We look for a volume per atom of 10.28 Å³, within 0.40 Å³, among 11 crystals that contain vanadium. Each candidate gets its own r2SCAN+D3(BJ) calculation in the unnamed plane-wave code.

Already known for all candidates is the mean atomic mass, listed here:

| candidate | structure | mean atomic mass (u) |
|---|---|---|
| V2In | I4/mmm | 72.2 |
| Ta3VO10 | Pm | 53.8 |
| Na3V6N11 | P4bm | 26.4 |
| VSe2 | P6_3/mmc | 69.6 |
| V2Al | I4/mmm | 43.0 |
| VS2 | rutile | 38.4 |
| V3ReS8 | Pmm2 | 49.6 |
| VMo3S8 | Imm2 | 49.6 |
| VO2 | P4_2/mnm | 27.6 |
| VTe2 | P6_3/mmc | 102.0 |
| V2O5 | C2/c | 26.0 |

For crystals that contain vanadium, mean atomic mass and volume per atom mostly rise together in earlier results. A higher mean atomic mass thus points to a larger volume per atom. This rule is limited to crystals that contain vanadium.

For the first candidate, VS2, the volume per atom is 17.06 Å³. Too high. Next comes V2O5, whose mean atomic mass is lower at 26.0 u. Its result is 10.08 Å³. The result matches the target within the tolerance. The search ends with this crystal after two runs.